Search among crystals that contain niobium for a crystal with a given elastic constant C44

Calculations with PET-MAD-S 1.6 in UPET were run on one candidate at a time to find which of 10 crystals that contain niobium had an elastic constant C44 of 187 GPa, within 7 GPa.

For each candidate, formation energy was available from earlier calculations and is shown here.

<table>
<tr><th>candidate</th><th>formation energy (eV/atom)</th></tr>
<tr><td>NbMo (CsCl type)</td><td>−0.0981</td></tr>
<tr><td>Nb2SiC (R-3m)</td><td>−0.5242</td></tr>
<tr><td>TaNbC2 (P321)</td><td>−0.3001</td></tr>
<tr><td>NbIr3 (Cu3Au type)</td><td>−0.6657</td></tr>
<tr><td>NbPtRh2 (P4/mmm)</td><td>−0.6681</td></tr>
<tr><td>Nb2MoCN2 (P3m1)</td><td>−0.9024</td></tr>
<tr><td>Nb3W (Fm-3m)</td><td>−0.0119</td></tr>
<tr><td>NbWSi2Ge2 (P4mm)</td><td>−0.1965</td></tr>
<tr><td>TiNb2MoN4 (P3m1)</td><td>−1.1975</td></tr>
<tr><td>TaNbSi2 (P4/mmm)</td><td>−0.1644</td></tr>
</table>

Candidates were picked using a trend seen in earlier results for crystals that contain niobium, where those with a higher formation energy mostly showed a lower elastic constant C44. Starting with Nb2SiC, the result was 100 GPa. The value was too low. The search moved to a lower formation energy with Nb2MoCN2 (−0.9024 eV/atom), which gave 183 GPa. This crystal was within the tolerance of the target, and the search ended after two runs.